## Finding the strain along [11-20] under uniaxial stress at which AlP (wurtzite) reaches a target minimum direct gap

The minimum direct gap of AlP (wurtzite) is to reach 2.245 eV, within 0.020 eV, by a suitable choice of strain along [11-20] under uniaxial stress. Calculations with PBE in VASP find it. Runs are possible only at 0, +1, +2 and +3 %.

The first run, at 0 %, gives 2.353 eV. An end setting was used first and its value is too high. Only one side is left to search, and +1 % comes next, with 2.256 eV. This lies within the tolerance, so the search ends after two runs.